This search concerns 13 crystals that contain arsenic, of which one with a c-axis lattice thermal conductivity at 300 K within 1.0 W/(m K) of 23.5 W/(m K) is to be found. Each candidate is evaluated separately in UPET 0.3.1 with PET-MAD-S 1.6.

The mean atomic mass of each candidate is already known and is listed below.

\begin{tabular}{lrr}
\hline
candidate & structure & mean atomic mass (u) \\
\hline
Al3Ga3Sb5As & P3m1 & 81 \\
In5As3P2 & R3m & 86 \\
Al5As3P2 & R3m & 42 \\
Al2GaSb2As & I-4m2 & 74 \\
Ga5As3P2 & R3m & 64 \\
Sr2AsBr & R-3m & 83 \\
BaMg2As2 & P-3m1 & 67 \\
AlBAs2 & P-4m2 & 47 \\
CaCd2As2 & P-3m1 & 83 \\
AlGa2InAs4 & P3m1 & 73 \\
GaInSbAs & P3m1 & 95 \\
KSnAs & P6\_3mc & 78 \\
GaAl3As4 & R3m & 56 \\
\hline
\end{tabular}

Among crystals that contain arsenic, a higher mean atomic mass has mostly been found together with a lower c-axis lattice thermal conductivity at 300 K in earlier results, and the search is guided accordingly.

Starting with CaCd2As2, a value of 2.2 W/(m K) was obtained.

Being below the target, the result points to a lower mean atomic mass. For BaMg2As2 (mean atomic mass 67 u), the calculation gave 4.7 W/(m K).

As the last result is too low, GaAl3As4, with a lower mean atomic mass (56 u), was calculated next and gave 29.7 W/(m K).

A straight line through the last two results put the target at a mean atomic mass of about 59 u. Of the remaining candidates, Ga5As3P2 came nearest (64 u) and gave 23.1 W/(m K).

The value falls within the tolerance, so the search was stopped at this crystal.